Sought: the pressure at which YZn (CsCl type) has an elastic constant C11 of 98.68 GPa, within 0.40 GPa. Calculations with PBEsol in VASP. Runs are possible only at 0, 0.5, 1 and 2 GPa.

At 0.5 GPa the value is 96.77 GPa. Too low, direction unknown from one run. Second run at 0 GPa gives 94.87 GPa.

The last two runs, joined by a straight line, put the target near 1.00 GPa. At 1 GPa, the closest setting available: 98.72 GPa. That matches 98.68 GPa within tolerance, and the search stops here, after three runs.